We are looking among 16 crystals of space group Amm2 for one with a Sommerfeld coefficient of 0.66 mJ/(K²·mol of atoms), give or take 0.05 mJ/(K²·mol of atoms). Candidates are calculated one by one with PBEsol+DMFT in w2dynamics. All structures used here come from an earlier relaxation with r2SCAN. DMFT describes the paramagnet at 600 K.

From earlier calculations, the candidates have the following values of quasiparticle mass enhancement:

```
candidate,mass enhancement
Nb2WCN2,1.060
TiNbAl4,1.113
TaMoSi2Ge2,1.046
Ti2Pd3MoGe3,1.249
TaNb2CN2,1.061
NiCu2Sn,1.225
Ta2WMoN4,1.054
Sr2Ni2S5O,1.183
V3CN2,1.207
TiTaAl4,1.066
TiTa2N3,1.113
NbW2CN2,1.014
Ti2Pd3WGe3,1.171
VWB2,1.122
VW2CN2,1.070
VWBC,1.143
```

For crystals of space group Amm2, earlier results point to a trend: the quasiparticle mass enhancement and the Sommerfeld coefficient mostly rise together. So a larger quasiparticle mass enhancement suggests a larger Sommerfeld coefficient, and we pick accordingly.

First up is VWB2, with a Sommerfeld coefficient of 1.27 mJ/(K²·mol of atoms). That is too high, so we move to a crystal with a smaller quasiparticle mass enhancement: TaMoSi2Ge2, at 1.046. It gives 0.69 mJ/(K²·mol of atoms). This is the crystal we were looking for, so the search stops after two runs.